Our goal is a crystal with a minimum direct gap of 1.794 eV, within 0.090 eV, among 9 single layers. With WC in Quantum ESPRESSO 7.5, we calculate one candidate at a time until we find one.

From earlier calculations we know the mean nearest-neighbour distance of each candidate, and these values are collected in the table that follows.

```
candidate  mean nearest-neighbour distance (Å)
In2SeS                                    2.58
SnO                                       2.23
InSbTe2Se                                 2.92
ScSbTe2Se                                 2.87
Al2SeS                                    2.38
PbO                                       2.23
InBiTe2Se                                 2.94
ZrHfTiSe6                                 2.58
GeO                                       2.08
```

Since earlier results for single layers show that those with a larger mean nearest-neighbour distance mostly have a smaller minimum direct gap, we let the mean nearest-neighbour distance guide our choice. As a first candidate we take PbO, which gives 2.899 eV. Since we are above the target, the next candidate should have a larger mean nearest-neighbour distance. We choose In2SeS, whose mean nearest-neighbour distance is 2.58 Å, and get 1.817 eV. With this result the search is over, because this crystal is the one being sought.